# Using the share of Sn replaced by Pb to bring the lattice parameter a of SiGe2Sn (Cm) to a wanted value

For SiGe2Sn (Cm), we look for the share of Sn replaced by Pb at which the lattice parameter a comes to 13.794 Å, allowing a deviation of 0.009 Å. Each run uses PBEsol in GPAW 26.7.0. Calculations are available only at the following settings: 0, 33.3, 66.7 and 100 %.

At 33.3 %, the first result is 13.693 Å.
One run cannot show whether to increase or decrease the setting, and the value is too low. At 0 % we obtain 13.620 Å.
Fitting a straight line to the last two results puts the target at roughly 79 %. Running at 66.7 %, the nearest setting, gives 13.765 Å.
Still short of the target, so we continue to 100 %, which gives 13.811 Å.
Since 66.7 % and 100 % are neighbours and their results straddle 13.794 Å without either falling within the tolerance, no available setting fits. The best we can do is 100 %, at 13.811 Å. Drawing a straight line between the two results, the target is reached at about 88 %.